This search looks among 8 crystals of space group I-4 for one whose minimum direct gap is 1.04 eV within 0.10 eV, calculating candidates one by one with PBEsol in VASP 6.6.1.

Earlier calculations provide the mean nearest-neighbour distance for every candidate, as summarised below.

```
candidate  mean nearest-neighbour distance (Å)
MgZnSnSe4                                 2.48
Mg4HgTe5                                  2.79
MgIn2Te4                                  2.81
ScPO4                                     1.61
TiSnS4                                    2.29
YHf2TaO8                                  2.00
LiSiBS4                                   2.03
K2BaGeO4                                  2.10
```

For crystals of space group I-4, earlier results indicate that the minimum direct gap is mostly smaller where the mean nearest-neighbour distance is larger, and the search made use of this.

1. We begin with TiSnS4, which gives 1.22 eV.
2. The result is above the target, so MgZnSnSe4, with a larger mean nearest-neighbour distance of 2.48 Å, is calculated next and gives 1.19 eV.
3. This is too high, so a crystal with a larger mean nearest-neighbour distance comes next: Mg4HgTe5, whose mean nearest-neighbour distance is 2.79 Å. It gives 1.63 eV.
4. With Mg4HgTe5, the result moves away from the target despite the rule of thumb, so the mean nearest-neighbour distance is not the only factor. The search goes on. Since the result lies above the target, we turn to a crystal with a larger mean nearest-neighbour distance, namely MgIn2Te4 (2.81 Å), which yields 1.10 eV.

Since this result lies within the tolerance, the crystal is the one sought, and no further candidates were needed.